This section describes a search for the strain along [010] under uniaxial stress that brings the uniaxial stress of W3MoO12 (Amm2) to −2.664 GPa, within a tolerance of 0.500 GPa. All runs used PBE in GPAW. The setting can take only the values -2.4, -1.2, +1.2 and +2.4 %, and no other values were available for the calculations.

The first run, at +1.2 %, gives 2.460 GPa.

At this point the value is too high. It is known that more stretching needs more tensile stress. Following this, we chose −2.4 %, which gives −5.095 GPa.

The linear estimate based on the last two runs is about −1.2 %. At −1.2 %, the nearest setting available, the result is −2.563 GPa.

With this, the target of −2.664 GPa is met within the tolerance, and the search is finished after three runs.